# Picking a crystal by its minimum direct gap among crystals that contain tin

Which of these 8 crystals that contain tin has a minimum direct gap of 2.08 eV, within 0.06 eV? We calculate the minimum direct gap one candidate at a time with RPBE+D3 in GPAW. For each candidate, the volume per atom is already known from earlier calculations, as listed here.

```
candidate  structure  volume per atom (Å³)
SiSnC2          P3m1                13.310
SnPbSbP          R3m                37.410
SnPbP2          P3m1                31.909
SnSe2         P6_3mc                27.064
SiSnC2           R3m                13.318
Si2SnC3         P3m1                12.741
KLaSn2O6      P4/mmm                13.893
SnPbAsP          R3m                33.766
```

Earlier results for crystals that contain tin show that those with a larger volume per atom mostly have a smaller minimum direct gap. We use this to choose the next candidate.

1. We start with SiSnC2 (P3m1): 2.17 eV.
2. Too high. We move to a larger volume per atom and take KLaSn2O6, with 13.893 Å³, which gives 1.79 eV.
3. Too low, which points to a smaller volume per atom. SiSnC2 (R3m), at 13.318 Å³, gives 2.12 eV.

So this crystal is the one we were looking for.